Among 11 crystals that contain aluminium, the task is to identify a crystal whose effective hole mass equals 0.11 mₑ within 0.02 mₑ. Each candidate in turn is calculated with PBE+D3 in CP2K 2026.2.

Earlier calculations give the band gap for each candidate, as shown in the following table.

\begin{tabular}{lr}
\hline
candidate & band gap (eV) \\
\hline
AlIn2AsP2 (P3m1) & 0.5 \\
Al2AsP (R3m) & 1.5 \\
Al4SbAsP2 (Pmm2) & 0.6 \\
Al4GaAs5 (Imm2) & 1.5 \\
Al7InSb4As2P2 (Cm) & 0.7 \\
GaAl3N4 (Cm) & 3.6 \\
InAlN2 (R3m) & 0.5 \\
Al2Ga3Sb3P2 (Imm2) & 0.3 \\
Al6AsP5 (P3m1) & 1.4 \\
La2LuAlO6 (C2/m) & 3.7 \\
Al3Sb2As (P3m1) & 0.4 \\
\hline
\end{tabular}

Earlier results suggest a useful rule for crystals that contain aluminium: where the band gap is larger, the effective hole mass is mostly larger as well. The search followed this rule in choosing candidates.

Starting with La2LuAlO6, the calculated effective hole mass is 1.40 mₑ. Since the result lies above the target, the next candidate should have a smaller band gap. This is Al2Ga3Sb3P2, with 0.3 eV, and its calculation gives 0.12 mₑ. This crystal is therefore the one that was sought, found after two runs.